# TaW2Si4Ge2 (Cm): the strain along [100] under uniaxial stress that gives a chosen volume per atom

At which strain along [100] under uniaxial stress does the volume per atom of TaW2Si4Ge2 (Cm) reach 14.082 Å³, within 0.020 Å³? Calculations with r2SCAN in VASP 6.6.1 answer this. Calculations can be done at -2, -1, 0, +1 and +2 % and at no other setting.

Starting at 0 %, the result is 14.299 Å³. It is known that stretching a crystal usually gives it more volume. With the current value too high, the search continues at −2 %, which yields 14.095 Å³. The result lies close enough to 14.082 Å³, so the search stops after two runs.